Screening of crystals that contain indium for a target formation energy

From 11 crystals that contain indium, a crystal with a formation energy of 0.086 eV/atom, within 0.020 eV/atom, was sought. Each candidate was calculated individually with PBEsol in Quantum ESPRESSO. Earlier calculations had given the mean nearest-neighbour distance of every candidate. These values are collected in the following table.

```
candidate	mean nearest-neighbour distance (Å)
GaIn3N4 (P-4m2)	2.0856
Sc2GaInN4 (P4/mmm)	2.2311
Al2GaIn2N5 (C2)	1.9510
InCdSbSe (R3m)	2.6921
AlInPBr (Pm)	2.5076
In2HgTe4 (I-4)	2.8119
CsInP2S6 (Imm2)	2.2847
MgTiIn2N4 (P-6m2)	2.0671
InTlCu2Se4 (I-4)	2.4543
InAuSn (half-Heusler)	2.8510
InAg (Fd-3m)	2.9745
```

Earlier results for crystals that contain indium showed that those with a larger mean nearest-neighbour distance mostly had a higher formation energy. This guided the choice of candidates.

The search began with MgTiIn2N4, which gave -0.500 eV/atom. The value was below the target. A crystal with a larger mean nearest-neighbour distance, In2HgTe4 at 2.8119 Å, was calculated next and yielded -0.248 eV/atom. Since the value fell short of the target, the next candidate had a larger mean nearest-neighbour distance. This was InAg (2.9745 Å), which gave 0.089 eV/atom. This value agreed with the target of 0.086 eV/atom within the tolerance, and the crystal was taken as the one sought.